# Identification of a crystal with a given density among crystals that contain molybdenum

It was to be determined which of 10 crystals that contain molybdenum has a density of 6.2 g/cm³ within 0.2 g/cm³. Candidates were calculated one after the other using CP2K at the rev-vdW-DF2 level. Known values of the mean atomic mass for the candidates are listed as follows.

```
candidate           mean atomic mass (u)
RhIrMo6 (Pm-3)                       109
TaMo (R-3m)                          138
Mo4Te5SeS2 (P3m1)                     97
WMoS4 (P-3m1)                         68
ZrMoTe3S (P3m1)                      100
WMo3S8 (P6_3/mmc)                     61
Mo3SnS8 (Imm2)                        55
NbMoSe4 (Cm)                          84
TaMo3Te6S2 (P-6m2)                   108
WMoSe2S2 (R3m)                        84
```

In earlier results for crystals that contain molybdenum, candidates with a higher mean atomic mass mostly showed a higher density as well. The search is directed accordingly.

For WMoSe2S2, calculated first, the result was 7.2 g/cm³. A result above the target was obtained, so WMoS4 was selected, having a lower mean atomic mass of 68 u. The calculation gave 6.2 g/cm³. This crystal meets the tolerance and is recorded as the result of the search, which required two runs.